The task is to find a crystal among 10 crystals of two elements whose density is 13.3 g/cm³. A deviation of 0.3 g/cm³ is allowed. We calculate one candidate after another with PBE in VASP. The table below lists the candidates with their known mean atomic mass.

```
candidate,structure,mean atomic mass (u)
Zr4Ag,P-62m,95
Pd2Ge,antifluorite,95
Al2Co,F-43m,38
BeSi3,Cu3Au type,23
WSi4,Im-3m,59
Hf4Pt,P6/mmm,182
MoSn,zinc blende,107
Hf2F3,P-3m1,83
Na3F4,Im-3m,21
SmNb,P-3m1,122
```

The choice is guided by earlier results for crystals of two elements. In those, the mean atomic mass and the density mostly increase together. A higher mean atomic mass therefore points to a higher density.

The first candidate is Al2Co. Its density comes out as 4.0 g/cm³. The result is below the target. The next candidate should have a higher mean atomic mass. We take Hf4Pt, whose mean atomic mass is 182 u. It gives 13.3 g/cm³. The value agrees with 13.3 g/cm³ within the tolerance. So this crystal is the one we wanted.